Searching crystals that contain nitrogen for a target density

Among 13 crystals that contain nitrogen, you look for a density of 13.0 g/cm³, with a tolerance of 0.2 g/cm³. The calculations run one by one in UPET with PET-OMat-S.

Here is the known mean atomic mass of each candidate.

| candidate | mean atomic mass (u) |
|---|---|
| ScZrN2 (Pmmn) | 41 |
| SiGe5N8 (R-3m) | 36 |
| Sc4InN5 (I4/m) | 36 |
| ZrMo2N3 (P6_322) | 54 |
| B3P2N (Cmc2_1) | 18 |
| Al3Ga3SbN5 (P3m1) | 40 |
| Ga4AsP2N (R3m) | 54 |
| Ta5NbN6 (Imm2) | 90 |
| ZrV4N5 (R-3m) | 37 |
| TaNbVN3 (P-6) | 61 |
| Zr2Ti3N5 (C2/m) | 40 |
| Ti4AlCN4 (R3m) | 29 |
| HfTiRuN3 (P3m1) | 62 |

We pick candidates with a simple rule that holds for crystals that contain nitrogen: a higher mean atomic mass usually comes with a higher density.

The search begins with SiGe5N8. The calculation yields a density of 6.0 g/cm³. Since the value falls short of the target, Ta5NbN6 comes next, with a higher mean atomic mass of 90 u. It gives 12.9 g/cm³. The value is close enough to 13.0 g/cm³, so this crystal is the answer.